### Screening crystals that contain yttrium to match a target mean nearest-neighbour distance

Which of 12 crystals that contain yttrium had a mean nearest-neighbour distance of 2.3071 Å, within 0.0200 Å? To find out, we calculated the mean nearest-neighbour distance of one candidate at a time, using PBEsol in VASP 6.6.1. Before starting, we collected the known mean atomic mass of each candidate in a table.

| candidate | structure | mean atomic mass (u) |
|---|---|---|
| GdYGe2 | Amm2 | 98 |
| LiYInP2 | Pmmm | 55 |
| YSc2Ga3N6 | P3m1 | 39 |
| YAl3Ni2 | P6/mmm | 48 |
| LuY3Al2O9 | P31m | 43 |
| YCo2Pb2 | I4/mmm | 124 |
| YCuSeO | R3m | 62 |
| YNbCS | R3m | 56 |
| YScN2 | P2/m | 40 |
| YCo3NiB | P6/mmm | 56 |
| YTaS4 | P-4m2 | 66 |
| Y4InN5 | R-3m | 54 |

We used a trend seen in earlier results for crystals that contain yttrium: those with a higher mean atomic mass mostly had a larger mean nearest-neighbour distance. This guided which candidate we picked.

We started with YTaS4. Its mean nearest-neighbour distance was 2.5437 Å.

The result was above the target. We therefore picked YScN2, with a lower mean atomic mass of 40 u, and got 2.3125 Å.

This crystal met the target of 2.3071 Å within the tolerance, so we stopped.